Setting the volume per atom of KLaZrTiO6 (P2/m) by varying the pressure

We search for the pressure at which the volume per atom of KLaZrTiO6 (P2/m) equals 13.027 Å³ within 0.020 Å³, using PET-OMat-S in UPET. Runs can only be done at 0, 1.5, 3, 4.5 and 6 GPa. Nothing in between is available.

The search begins at 0 GPa, with a result of 13.278 Å³. So far the result is too high. It is known that pressure lowers the volume per atom. This points to 3 GPa as the next setting, and it gives 13.040 Å³. The target of 13.027 Å³ is met within the tolerance, and the search finishes after two runs.